**Volume per atom of Al2AsP (R3m) as a function of strain along [0001] under uniaxial stress**

This section searches for the strain along [0001] under uniaxial stress that gives Al2AsP (R3m) a volume per atom of 21.724 Å³, with a tolerance of 0.009 Å³. All runs use PBEsol, as implemented in VASP. The available settings are limited to -0.5, 0, +0.5 and +1 %.

A first calculation at +1 % gives 21.780 Å³. So far the value is too high. The next setting, +0.5 %, is chosen on the side indicated by the fact that stretching a crystal usually gives it more volume, and it gives 21.718 Å³. At +0.5 % the value is 21.718 Å³, which meets the target of 21.724 Å³. The search took two runs. Interpolation between the runs places exactly 21.724 Å³ at about +0.548 %.